At which biaxial strain in its plane does the mean nearest-neighbour distance of NbWS4 (single layer) reach 2.4368 Å, within 0.0010 Å? Calculations with PET-MAD-S 1.6 in UPET answer this. Calculations are available only at the following settings: 0, +1.2, +2.4 and +3.6 %.

The search begins at +3.6 %, with a result of 2.4518 Å.

So far the result is too high. It is known that stretching a crystal usually moves its atoms apart. The search therefore continues with +2.4 % and obtains 2.4438 Å.

Drawing a straight line through the last two results puts the target near +1.3 %. At the nearest setting, +1.2 %, the result is 2.4362 Å.

The result is close enough to the target of 2.4368 Å, and the search stops here.